Finding the biaxial strain in the (0001) plane that gives Hf6NiSb2 (P-62m) a target volume per atom

This search asks at which biaxial strain in the (0001) plane the volume per atom of Hf6NiSb2 (P-62m) reaches 20.983 Å³, within 0.020 Å³. PET-OMat-S calculations in UPET 0.3.1 answer it. Runs exist only at the following settings: -1, -0.5, 0, +0.5 and +1 %.

Starting at -0.5 %, the calculation gives 20.689 Å³. The current value is too low, and stretching a crystal usually gives it more volume. The search therefore continues with 0 %, where it finds 20.779 Å³. The last two runs, joined by a straight line, point to about +1.13 %. The closest available setting, +1 %, gives 20.982 Å³. This value falls within the tolerance of the target, so the search ends here after three runs.